## Which of the crystals that contain calcium meets a set formation energy

The goal is a formation energy of -2.87 eV/atom, within 0.10 eV/atom, among 9 crystals that contain calcium. Each candidate is calculated in turn, using optPBE-vdW in VASP.

Earlier calculations give the mean nearest-neighbour distance of each candidate, listed below.

```
candidate     structure  mean nearest-neighbour distance (Å)
Cs4Ca4SbAs2P       I4mm                                 3.24
SrCa2Te3           C2/m                                 3.22
Ca2ScBiO6           R-3                                 2.16
Ca3PbF8           Pm-3m                                 2.42
CaPb3F8           Pm-3m                                 2.48
CaLa2MnO6           R-3                                 2.06
CaCoNiGe2         I-4m2                                 2.52
CaCoNiSn2         I-4m2                                 2.70
SrCa2Te3           C2/c                                 3.21
```

For crystals that contain calcium, earlier results mostly pair a larger mean nearest-neighbour distance with a higher formation energy. Candidates are picked with this in mind.

The first candidate is CaLa2MnO6, with a formation energy of -3.14 eV/atom. The value lies below the target. Next is Ca3PbF8, whose mean nearest-neighbour distance of 2.42 Å is larger, and it gives -3.74 eV/atom. Contrary to the rule of thumb, Ca3PbF8 moved further from the target. Mean nearest-neighbour distance alone does not decide the outcome, and we carry on. With the result too low, we turn to CaCoNiSn2, which has a larger mean nearest-neighbour distance (2.70 Å). Result: -0.27 eV/atom. A linear estimate based on the last two results gives a mean nearest-neighbour distance of about 2.49 Å. Of the remaining crystals, CaPb3F8 is closest at 2.48 Å, and its result is -2.94 eV/atom. That matches the target of -2.87 eV/atom, and the search among crystals stops here.